The goal is a band gap of 4.095 eV for BaZnF4 (R-3m), with a tolerance of 0.050 eV. We vary the pressure and calculate each case with PBEsol in GPAW. The available settings are limited to 0, 5, 10 and 15 GPa. Other settings cannot be computed.

Our first run is at 0 GPa. It yields 3.724 eV. The opening run, at one extreme of the settings, fell short of the target. Because of this, only settings on one side are left. We try 5 GPa next and obtain 3.950 eV. Drawing a straight line through the last two results, we expect the target near 8.2 GPa. We run at 10 GPa, the closest setting available, and obtain 4.121 eV. We are now within the tolerance, and the search is complete.

All runs mentioned above are shown in the table below. Their order follows the order of the work.

| pressure (GPa) | band gap (eV) |
|---|---|
| 0 | 3.724 |
| 5 | 3.950 |
| 10 | 4.121 |